For BAs (wurtzite), the biaxial strain in the (0001) plane is sought at which the minimum direct gap equals 2.662 eV, with a tolerance of 0.050 eV. The values are obtained from calculations with HSE06@PBE in GPAW. Prior to these calculations, the structures were relaxed with PBEsol. Only the settings -2.4, -1.2, 0, +1.2 and +2.4 % are accessible to calculation.

At 0 %, the first run produces a value of 3.003 eV.

This value is too high, and a single run does not indicate in which direction to proceed. A second run is therefore made at −1.2 %, giving 3.323 eV.

A straight line through the last two runs reaches the target at about +1.3 %. The nearest available setting is +1.2 %, which gives 2.688 eV.

With this result the target of 2.662 eV is met within the tolerance, and the search is complete.